The question is which of 11 crystals of space group P3m1 has a Young's modulus of 176.5 GPa, within 8.0 GPa. The Young's modulus is calculated for one candidate at a time with PET-OMat-S in UPET. Values of the volume per atom from earlier calculations are available for all candidates and are collected below.

```
candidate	volume per atom (Å³)
GaIn2P3	24.6
Cu2NCl	14.8
BaSrPt2AsP	24.5
Sr4Al3GaSi4H4	19.1
Zn3HgTe3S	28.9
Al2BSbAs2	22.4
NiPd	13.2
Si3Sn2C	21.3
Al2Ga3In3As8	25.9
TiTaNbN3	10.5
Ta3NbCo8	12.6
```

Among crystals of space group P3m1, earlier results indicate that a larger volume per atom mostly goes with a lower Young's modulus. The search uses this as a guide.

For Si3Sn2C, the first candidate, the result is 103.2 GPa.

This is below the target, so a crystal with a smaller volume per atom is taken next. The choice is Cu2NCl, whose volume per atom is 14.8 Å³, and it gives 56.4 GPa.

The result for Cu2NCl departs from the expected trend and lies further from the target. This indicates that the volume per atom alone does not govern the outcome. The search proceeds nonetheless. Because the result lies below the target, the choice falls on a crystal with a smaller volume per atom, namely TiTaNbN3 (10.5 Å³). The calculated value is 281.4 GPa.

From the last two results, a straight line gives a volume per atom of about 12.5 Å³ as the estimate for the target. The candidate closest to it among those remaining is Ta3NbCo8 (12.6 Å³), for which the calculation gives 255.5 GPa.

The result lies above the target. Moving to a larger volume per atom, the next candidate is NiPd (13.2 Å³), which gives 176.8 GPa.

This lies within the tolerance, and the crystal is accordingly the one being looked for.